# Finding the pressure at which Zr2HfO6 (I4/mmm) reaches a set change in volume per atom

For Zr2HfO6 (I4/mmm), the change in volume per atom depends on the pressure. Runs with PBEsol in Quantum ESPRESSO 7.5 find the pressure that gives −1.6 %, within 0.1 %. Only the settings 1.5, 3, 4.5 and 6 GPa can be computed.

Start at 6 GPa. The run gives −2.2 %. Run 1 was at an end of the available range. The value was too low. The search continues on the one remaining side. Setting 3 GPa gives −1.1 %.

A straight line through the last two runs reaches the target at about 4.4 GPa. The nearest available setting is 4.5 GPa. It gives −1.7 %. The target −1.6 % is met within the tolerance. The search ends here.